### Searching over the pressure for a wanted lattice parameter a of Ga3AlAs4 (P-43m)

This search concerns Ga3AlAs4 (P-43m). We want its lattice parameter a to come to 5.5818 Å, within 0.0070 Å, by choosing the pressure. Each setting is calculated with rSCAN in VASP 6.6.1. The runs are limited to 0, 2, 4 and 6 GPa.

At 6 GPa, the first run gives 5.5386 Å. The last result was too low. The next step follows from the fact that pressure usually shortens the lattice parameters. We therefore try 2 GPa. The run gives 5.6261 Å.

A linear estimate from the last two runs points to about 4.0 GPa. We take the nearest setting, 4 GPa. The result is 5.5824 Å. This result matches 5.5818 Å within the tolerance. So the search is complete.

The following table summarizes each run from the steps above. Rows appear in the order of the calculations.

```
pressure (GPa)   a (Å)
6               5.5386
2               5.6261
4               5.5824
```